Which of 13 crystals that contain rubidium has a mean nearest-neighbour distance of 2.788 Å, within 0.060 Å? The mean nearest-neighbour distance was calculated for one candidate at a time with PBE+D3 in CP2K.

The table below lists the mean atomic mass of each candidate, which is already known.

| candidate | mean atomic mass (u) |
|---|---|
| Rb2SnI6 (Fm-3m) | 116.78 |
| RbInCu2O4 (Amm2) | 48.92 |
| RbLiSO (P3m1) | 35.12 |
| Rb2SnCl6 (Fm-3m) | 55.82 |
| CsRbF2 (R-3m) | 64.09 |
| RbPbI3 (cubic perovskite) | 134.67 |
| CsRbCaZnBr6 (F-43m) | 80.33 |
| RbCl (rock salt) | 60.46 |
| RbPbI2Br (P4/mmm) | 125.27 |
| CsRbBrCl (P4/mmm) | 83.43 |
| RbC8 (P6/mmm) | 20.17 |
| RbBi2 (cubic Laves) | 167.81 |
| RbNa3F4 (Pm-3m) | 28.80 |

Earlier results for crystals that contain rubidium show that those with a higher mean atomic mass mostly have a larger mean nearest-neighbour distance. This tendency guides the choice of the next candidate. The value obtained for RbLiSO, the starting candidate, is 2.129 Å. The next candidate is CsRbBrCl, selected for its higher mean atomic mass of 83.43 u, since the previous value was too low. Its result is 3.546 Å. Linear estimate from the last two points: target at a mean atomic mass of about 57.59 u. Closest remaining candidate: Rb2SnCl6, at 55.82 u. Result: 2.751 Å. The result falls within the tolerance, so this crystal is the one that was looked for, and the search ends after three runs.